Matching a required mean nearest-neighbour distance across crystals that contain molybdenum

Among 11 crystals that contain molybdenum, the crystal with a mean nearest-neighbour distance of 2.53 Å, within 0.01 Å, was searched for by calculating candidates individually with MACE-MPA-0+D3(BJ) in MACE 0.3.16.

The mean atomic mass, which is already known for every candidate, is listed below.

\begin{tabular}{lr}
\hline
candidate & mean atomic mass (u) \\
\hline
W3MoTe2Se6 (P3m1) & 114.71 \\
WMo3Se4S4 (R3m) & 76.32 \\
WMoTe2Se2 (P3m1) & 115.49 \\
WMoTeS3 (Imm2) & 83.93 \\
W3MoSe6S2 (Pm) & 98.78 \\
WMoTe2SeS (P3m1) & 107.67 \\
W3MoSe8 (P-6m2) & 106.60 \\
W3MoTe4Se4 (Cm) & 122.81 \\
W3MoTe8 (Pmm2) & 139.02 \\
WMoTe2Se2 (P-6m2) & 115.49 \\
W3MoSe8 (Imm2) & 106.60 \\
\hline
\end{tabular}

The selection relied on a trend seen in earlier results for crystals that contain molybdenum, in which a higher mean atomic mass usually accompanies a larger mean nearest-neighbour distance.

The search started with WMoTeS3, yielding 2.46 Å. The result lies below the target. The next candidate, W3MoSe8 (P-6m2), has a higher mean atomic mass (106.60 u) and gave 2.54 Å. This crystal thus satisfies the target of 2.53 Å and concludes the search.